# Which biaxial strain in the (001) plane gives the wanted density for ZrHf3O8 (P-42m)

This search looks for the biaxial strain in the (001) plane that gives ZrHf3O8 (P-42m) a density of 9.21 g/cm³. The tolerance is 0.02 g/cm³. Each run uses PET-MAD-S 1.6 in UPET. Settings are fixed in advance. They are -1, 0, +1 and +2 %, and runs are possible at these only.

A first calculation at 0 % gives 9.35 g/cm³.

So far the result is too high. Since stretching a crystal usually lowers its density, the search moves to +2 %. That run gives 9.06 g/cm³.

The last two runs suggest, on a straight line, a setting of about +1.0 %. The nearest available one is +1 %. At +1 %, the value is 9.21 g/cm³.

This is within the tolerance. The search ends.